The task: find, among 10 crystals that contain barium, a crystal whose elastic constant C33 is 50 GPa, within 3 GPa. Each candidate gets its own PET-OMat-S+D3(BJ) calculation in UPET 0.3.1. From earlier calculations, each candidate has the following mean nearest-neighbour distance:

| candidate | mean nearest-neighbour distance (Å) |
|---|---|
| Ba4As2O (I4/mmm) | 2.9028 |
| BaTa2Nb2O11 (R-3m) | 1.9369 |
| BaBeSe2 (P3m1) | 2.4523 |
| BaCa2AsP (P4mm) | 2.8456 |
| BaCl2 (P-62m) | 3.1510 |
| BaPb2P2 (P-3m1) | 2.8611 |
| Ba4Sb2O (I4/mmm) | 3.0135 |
| BaZr2PbO6 (P4/mmm) | 2.2604 |
| Ba2PI (R-3m) | 3.3068 |
| BaCd2AsP (P4mm) | 2.7586 |

Earlier results for crystals that contain barium show that those with a larger mean nearest-neighbour distance mostly have a lower elastic constant C33. We use this to guide the choice.

1. First we calculate BaTa2Nb2O11, which gives an elastic constant C33 of 108 GPa.
2. Since the value lies above the target, we move to a larger mean nearest-neighbour distance and take BaZr2PbO6, at 2.2604 Å. It yields 304 GPa.
3. The result for BaZr2PbO6 moves away from the target, against the rule of thumb, so the mean nearest-neighbour distance does not decide everything. We need a lower value, so we choose Ba2PI, with a larger mean nearest-neighbour distance of 3.3068 Å. Its result is 38 GPa.
4. We fit a straight line to the last two results and read off a mean nearest-neighbour distance of about 3.2596 Å. Next is BaCl2, whose mean nearest-neighbour distance of 3.1510 Å is closest. It gives 51 GPa.

This is the crystal we are looking for, so the search stops here.